## Crystals of three elements and their band gaps: finding a match

We're looking among 12 crystals of three elements for one with a band gap of 2.54 eV, give or take 0.20 eV. Each candidate is calculated with PBEsol+U in Quantum ESPRESSO 7.5, one after the other. One thing to keep in mind: the structures were relaxed beforehand with a different method, PBEsol.

Here's the mean atomic mass of each candidate, known before we start.

| candidate | structure | mean atomic mass (u) |
|---|---|---|
| BaTiO3 | Amm2 | 47 |
| CdRh2O4 | spinel | 55 |
| ZnCdTe2 | P3m1 | 108 |
| TiGeO4 | P6_3 | 31 |
| Cd4TeS3 | P3m1 | 84 |
| Cd2SeS | P3m1 | 84 |
| TiSiO4 | F-43m | 23 |
| Zn3Br4F2 | I4/mmm | 62 |
| TiSiO4 | I-4 | 23 |
| HfTiO4 | I4_1md | 48 |
| La2ZnO4 | I4/mmm | 58 |
| Hg5SeS4 | R3m | 121 |

Among crystals of three elements, a higher mean atomic mass has mostly gone with a smaller band gap in earlier results, so we can use the mean atomic mass as a guide.

We start with Cd4TeS3, and its band gap comes out at 0.00 eV.

The result is below the target, so we pick a crystal with a lower mean atomic mass, namely TiGeO4 at 31 u, and get 4.52 eV.

Using a straight line through the two latest results, we'd want a mean atomic mass of about 54 u. Among those left, CdRh2O4 is nearest at 55 u, and its result is 0.74 eV.

A straight line through the last two results puts the target at a mean atomic mass of about 44 u. Of the crystals left, BaTiO3 comes nearest with 47 u, and it gives 2.46 eV.

This result falls within the tolerance, which makes this crystal the one being looked for.